The question here is at which strain along [001] under uniaxial stress the density of Pt3Ru7 (Amm2) reaches 15.15 g/cm³, within 0.02 g/cm³. We answer it with PET-MAD-S 1.6 calculations in UPET 0.3.1. The available settings are limited to -2.4, -1.2, 0, +1.2 and +2.4 %.

Starting at +1.2 %, the result is 15.24 g/cm³. Our current value is too high, and stretching a crystal usually lowers its density. The search therefore moves to +2.4 %, which gives 15.15 g/cm³. That is within the tolerance, so the search ends here.